The question was what biaxial strain in the (11-20) plane brings the volume per atom of Mg2ZnO3 (P-3m1) to 9.38 Å³, give or take 0.01 Å³. I searched for the answer with PET-MAD-S 1.6 in UPET. Of all the settings, only -1, -0.5, 0, +0.5 and +1 % are open to me for runs.

The first calculation was at -1 %. It came out at 9.32 Å³. The value so far was too low. Since stretching a crystal usually gives it more volume, I knew which side to go to, and the next run at 0 % gave 9.45 Å³. Following a straight line through the last two results, I expected the target near -0.54 %. So I tried -0.5 %, the nearest setting, and got 9.38 Å³. Close enough to the target, so I stopped here.